We want to find the biaxial strain in the (001) plane at which Sr2NbVO6 (P4/mmm) has a maximum atomic spin moment of 1.17 μB, give or take 0.01 μB. To get there, we run PBE in Quantum ESPRESSO. The runs are limited to -2.25, -1.5, -0.75 and 0 %, with nothing in between.

First try: 0 %, which gives 1.28 μB. Too high on the first try, and that was at the end of the range, so there is nothing further in that direction. We go to -0.75 %, which comes out at 1.23 μB. A linear estimate based on the last two runs says about -1.65 %. The nearest setting we have is -1.5 %, giving 1.17 μB. This result meets the target within the tolerance, and with three runs made, we're finished.